Which of the 16 crystals that contain magnesium has a volume per atom of 25.00 Å³, give or take 0.70 Å³? I checked one candidate at a time with PBE+D3(BJ) calculations in VASP 6.6.1.

The table gives the mean atomic mass, known beforehand, for each candidate.

| candidate | mean atomic mass (u) |
|---|---|
| MgH16Cl2O8 (P1) | 9 |
| MgS (zinc blende) | 28 |
| MgBe2S4 (P-3m1) | 24 |
| Mg2Ge (antifluorite) | 40 |
| MgSe (wurtzite) | 52 |
| Mg2Sn (antifluorite) | 56 |
| MgSb (rock salt) | 73 |
| MgS (P1) | 28 |
| MgC2 (P4_2/mnm) | 16 |
| MgGe4 (P4/mmm) | 63 |
| MgS (wurtzite) | 28 |
| LaMg (CsCl type) | 82 |
| MgBr2 (CdI2 type) | 61 |
| MgH2 (fluorite) | 9 |
| MgH2O2 (P-3m1) | 12 |
| MgRh (CsCl type) | 64 |

To choose, I relied on what earlier results show for crystals that contain magnesium: where the mean atomic mass is higher, the volume per atom is mostly larger too.

The first candidate was LaMg, and its volume per atom came out as 29.58 Å³.

With the result too high, MgRh came next because of its lower mean atomic mass (64 u). It gave 14.51 Å³.

The last two results, joined by a straight line, point to a mean atomic mass of about 77 u. Among those left, MgSb is closest with 73 u. Its result was 24.92 Å³.

That matches the target of 25.00 Å³, so the search among the crystals ended here after three runs.